## Screening crystals of space group Fmmm for a specified Fermi velocity

For 9 crystals of space group Fmmm, the aim was to find one with a Fermi velocity of 7.426 ×10⁵ m/s, within 0.200 ×10⁵ m/s. The Fermi velocity was obtained one candidate at a time, with PBE in Quantum ESPRESSO. For each candidate the volume per atom was known beforehand from earlier calculations, as shown in the following table.

\begin{tabular}{lr}
\hline
candidate & volume per atom (Å³) \\
\hline
W2Mo & 16.03 \\
TaNb2 & 18.22 \\
TaMo2 & 16.51 \\
TaW2 & 16.70 \\
TiMo2 & 15.90 \\
Fe2Ru & 12.78 \\
FeMo2 & 14.46 \\
Fe2Pd & 13.35 \\
Fe2Co & 11.54 \\
\hline
\end{tabular}

The candidates were chosen with the help of earlier results for crystals of space group Fmmm, in which a larger volume per atom mostly goes together with a higher Fermi velocity.

For W2Mo, the first candidate, the Fermi velocity came out as 7.200 ×10⁵ m/s. To bring the result up, TaMo2 was taken next, as its volume per atom of 16.51 Å³ is larger. It gave 7.292 ×10⁵ m/s. With this value the target of 7.426 ×10⁵ m/s is reached within the tolerance, and this crystal was taken as the answer after two runs.